Finding the pressure that gives CoB (Pnma) a chosen lattice parameter b

Here is our question. At which pressure does the lattice parameter b of CoB (Pnma) reach 3.0068 Å, within 0.0050 Å? We answer it with r2SCAN calculations in GPAW. Keep in mind that only a few settings are available. They are 0, 5, 10 and 20 GPa.

Let us start with 0 GPa. The result is 3.0481 Å. The current value is too high. Here the physics helps, since pressure usually shortens the lattice parameters. The next setting is therefore 10 GPa. It gives 3.0214 Å.

Draw a straight line through the last two runs. It reaches the target at about 15.5 GPa. The nearest available setting is 20 GPa, which gives 2.9976 Å. We are left with two neighbouring settings, 10 GPa and 20 GPa. Their results enclose the target, 3.0068 Å. Still, neither is close enough. The best we have is 20 GPa, which gives 2.9976 Å. A linear estimate puts the target at about 16.1 GPa.